**W4TeSe7 (Cm): effective hole mass against biaxial strain in the (100) plane**

Runs with PBE+D3(BJ) in GPAW are used to find the biaxial strain in the (100) plane at which W4TeSe7 (Cm) reaches an effective hole mass of 0.815 mₑ. A deviation of up to 0.010 mₑ is accepted. We can run at -1.2, 0, +1.2 and +2.4 %. No other settings are possible.

First run: at 0 %, the value is 0.894 mₑ. The value is above the target. The direction is not yet known, so a second run follows at +2.4 %. It gives 0.767 mₑ.

A linear estimate from the last two runs points to about +1.5 %. We run at +1.2 %, the closest setting available. The result is 0.822 mₑ. The target of 0.815 mₑ is reached at +1.2 %, where the value is 0.822 mₑ.